The task is to find the biaxial strain in its plane at which the electron affinity of GeSe (single layer) reaches 3.071 eV, within 0.004 eV. Calculations with HSE06@PBE in GPAW 26.7.0 answer it. Relaxation of the structures was done first, with PBEsol. The search is limited to -2, -1, 0, +1 and +2 %. Runs cannot be made at any other setting.

First run: at -1 %, the value is 3.079 eV. The value is too high. With only one run, the right direction is unclear. The second run, at +1 %, gives 3.225 eV. The last step went the wrong way. The next run is at -2 %, on the other side. It gives 3.068 eV. That is close enough to 3.071 eV. No further runs are needed.